The aim is to find the biaxial strain in the (0001) plane at which MgZn5O6 (R3) has a mean nearest-neighbour distance of 2.0047 Å, within 0.0020 Å. The runs use MACE-MPA-0 in MACE. Runs can be made at -2, -1, 0, +1 and +2 % only.

A first calculation at +2 % yields 2.0123 Å. The result so far was too high. Since stretching a crystal usually moves its atoms apart, the next run used +1 %. It gave 2.0036 Å.

This is close enough to the target. The search took two runs in all. Interpolation between the runs gives exactly 2.0047 Å at about +1.13 %.